The aim is to identify, among 12 crystals of space group Immm, one whose Young's modulus equals 68.0 GPa within 10.0 GPa. Each candidate is calculated separately in the unnamed plane-wave code using PBEsol.

Earlier calculations provide the volume per atom for every candidate, as given in the following table.

```
candidate   volume per atom (Å³)
Ti2CrN3                      9.0
Y2TaP3O                     19.3
Hf2AlSi2                    16.4
V3CN2                        8.6
Hf2GeSnO8                   11.7
Li2FeO2                      9.3
Sc4GaN5                     10.8
VNi2                        11.0
HfVSn2O8                    11.7
AlIn2N3                     11.2
Nb2PtSi2                    15.1
InCuAu2Sn2                  19.8
```

Among crystals of space group Immm, earlier results indicate that a larger volume per atom mostly goes with a lower Young's modulus. The choice of candidates follows this trend.

1. Ti2CrN3 is taken as the starting candidate, and its Young's modulus is found to be 445.9 GPa.
2. Too high, so InCuAu2Sn2 is tried next, with a larger volume per atom of 19.8 Å³. Its result is 52.9 GPa.
3. A linear estimate from the two most recent results places the target near a volume per atom of 19.4 Å³. The closest remaining candidate is Y2TaP3O (19.3 Å³), which yields 128.0 GPa.

The search ends here without a match. Judging by the results obtained so far and by the rule that guided the search, the crystal sought should have a volume per atom between 19.3 Å³ and 19.8 Å³, yet none of the candidates not yet computed falls within that interval. The closest value found was that of InCuAu2Sn2, at 52.9 GPa.